Using VASP with r2SCAN+rVV10, runs at several values of the shear strain between [11-20] and [0001] are made until the minimum direct gap of GaN (wurtzite) is within 0.01 eV of 2.19 eV. Runs are available only at the following settings: 0, +1.5, +3 and +4.5 %.

The search starts at +3 %, which gives 2.24 eV. Since the result lies above the target and one run says nothing about the trend, a second run is made at 0 %. It yields 2.31 eV.

A straight line through the last two runs reaches the target at about +5.1 %. The nearest available setting is +4.5 %, which gives 2.19 eV. That falls within the tolerance, which completes the search in three runs.